**Screening crystals of three elements for a chosen bulk modulus**

This section searches 13 crystals of three elements for a bulk modulus of 200.81 GPa, within 6.00 GPa. Each candidate is calculated in turn with PET-OMat-S in UPET. The table shows the volume per atom for each candidate. These values were obtained in earlier calculations.

```
candidate	volume per atom (Å³)
ZrCrN2 (P-6)	10.94
Co2PtSi6 (Immm)	13.89
RbTl6Au4 (P-6m2)	27.94
LuBO3 (R-3c)	11.32
In4SbP3 (P3m1)	28.78
In2CS (R3m)	21.46
TaMnFe (Amm2)	12.88
Al4AuPt (Cccm)	17.10
MnFePd2 (Pmmm)	12.87
Ti2NbGe6 (C222)	16.27
Li2TiAu (P4/mmm)	15.95
MnFe2Co (Pmmm)	11.18
CuAuSn8 (C222)	25.57
```

Among crystals of three elements, a larger volume per atom mostly goes with a lower bulk modulus. The search uses this to pick candidates.

The first run is for Ti2NbGe6. It gives 121.76 GPa. Too low a value calls for a smaller volume per atom. The next candidate is ZrCrN2, at 10.94 Å³. The result is 199.82 GPa. The target of 200.81 GPa is reached within the tolerance. This crystal is the answer, found after two runs.